This search goes through 8 crystals of the CdI2 type to find an elastic constant C33 of 454.7 GPa, within 10.0 GPa. One candidate is calculated at a time, using PET-MAD-S 1.6 in UPET. Earlier calculations give the formation energy for each candidate, as listed below.

| candidate | formation energy (eV/atom) |
|---|---|
| Nb2C | -0.6144 |
| Ta2C | -0.7180 |
| V2C | -0.5974 |
| Cu2Ir | 0.0643 |
| Al2Pb | 0.3074 |
| Al2In | 0.1542 |
| Mg2Pb | -0.0230 |
| Al2Sn | 0.2491 |

In crystals of the CdI2 type, as earlier results show, the elastic constant C33 mostly falls as the formation energy rises: a higher formation energy goes with a lower elastic constant C33. This guides the search. The first candidate is Al2Sn. Its elastic constant C33 comes out as 96.9 GPa. The result is below the target. A crystal with a lower formation energy is next, Nb2C at -0.6144 eV/atom, and it gives 332.7 GPa. Since the value is too low, Ta2C is chosen next for its lower formation energy, -0.7180 eV/atom. It gives 461.5 GPa. That settles it: this is the crystal that was looked for.